## Search among crystals that contain aluminium for a given density

Goal: find one of 9 crystals that contain aluminium with a density of 6.960 g/cm³, within 0.200 g/cm³. Candidates are calculated one by one with PBEsol in VASP. The mean atomic mass is already known for each candidate:

| candidate | mean atomic mass (u) |
|---|---|
| YAl2InAs4 (P4/mmm) | 69.7 |
| Al4RhRu3 (P4/mmm) | 64.3 |
| ZnAlPt (half-Heusler) | 95.8 |
| AlAg3 (I4/mmm) | 87.6 |
| Ti2NbAl5 (P4/mmm) | 40.4 |
| TaAlIr2 (P4/mmm) | 148.1 |
| LuAlO3 (R3m) | 50.0 |
| Li4AlAgPt2 (R-3m) | 69.1 |
| LuAl4In3O12 (R3) | 41.0 |

For crystals that contain aluminium, earlier results link the two properties. Those with a higher mean atomic mass mostly have a higher density. The next candidate is chosen on this basis. First candidate: Al4RhRu3. Result: 8.114 g/cm³. Above the target, so we move to a lower mean atomic mass. LuAlO3 has 50.0 u and gives 7.334 g/cm³. The last two results give a linear estimate: a mean atomic mass of about 43.1 u. Of the candidates left, LuAl4In3O12 is closest, at 41.0 u. It gives 6.677 g/cm³. The search ends without a match. Based on the results so far and the search rule, the wanted crystal should have a mean atomic mass between 41.0 u and 50.0 u. No untried candidate has a mean atomic mass in that range. The closest result was for LuAl4In3O12, with 6.677 g/cm³.